The question was at which pressure the density of Cd (hcp) would reach 9.879 g/cm³, within 0.050 g/cm³. Calculations with PBEsol in Quantum ESPRESSO 7.5 were used to answer it. Only the settings 0, 2, 4 and 8 GPa were open to calculation.

The first run, at 4 GPa, gave 9.416 g/cm³. So far the result had been too low. It is known that pressure raises the density. The search therefore moved to 8 GPa, and this gave 9.850 g/cm³. Since the value was within the tolerance, the search concluded, having required two runs in all.